**Looking through films with (10-10) faces for a given maximum atomic spin moment**

Among 9 films with (10-10) faces, I searched for one with a maximum atomic spin moment of 1.9 μB, within 0.1 μB. The calculations used PBE in Quantum ESPRESSO, one candidate per run.

Earlier calculations give the density of states near the Fermi level of each candidate. Here they are:

| candidate | crystal structure | film | DOS within 0.2 eV of the Fermi level (states/eV per atom) |
|---|---|---|---|
| Co(10-10) | P6_3/mmc | 4.3 Å | 1.12 |
| NiPd(10-10) | R-3m | 3.9 Å | 1.79 |
| Ni3Pt(10-10) | – | 9 Å, Pt at the surface | 1.70 |
| ZnCo(10-10) | P6/mmm | 15.5 Å | 0.80 |
| MnCrSe2(10-10) | P-3m1 | 6.6 Å | 0.59 |
| CoCu(10-10) | P-3m1 | 4.4 Å | 0.90 |
| MnBi(10-10) | NiAs type | 3.7 Å | 0.50 |
| CoRh(10-10) | R-3m | 6.1 Å | 1.53 |
| Hf2CrN3(10-10) | P-3m1 | 11.0 Å | 0.42 |

Earlier results for films with (10-10) faces show that those with a higher density of states near the Fermi level mostly have a smaller maximum atomic spin moment. I used that to choose among the candidates. The search began with Ni3Pt(10-10). That gives 0.8 μB. This falls short. Co(10-10) has a lower density of states near the Fermi level, 1.12 states/eV per atom, so I tried it next. It gives 1.8 μB. This is the one. The search among the crystals stops here.